Screening of crystals with the wurtzite structure for a set Young's modulus

This search looks among 10 crystals with the wurtzite structure for a Young's modulus of 123 GPa, within 5 GPa, calculating one candidate at a time with PW91 in SIESTA. Earlier calculations give the mean nearest-neighbour distance for each candidate, as listed below.

```
candidate	mean nearest-neighbour distance (Å)
SiSn	2.637
CdSe	2.667
ZnSe	2.475
WN	2.006
MgO	2.003
InP	2.589
ZnO	1.994
GaP	2.395
BP	1.980
AlP	2.393
```

Among crystals with the wurtzite structure, a larger mean nearest-neighbour distance has mostly gone with a lower Young's modulus in earlier results. The search uses this as a guide. The search begins with InP, which gives 80 GPa. Too low. Next comes GaP, whose mean nearest-neighbour distance is smaller at 2.395 Å, and it gives 122 GPa. Here the result falls within the tolerance, identifying this crystal as the one looked for.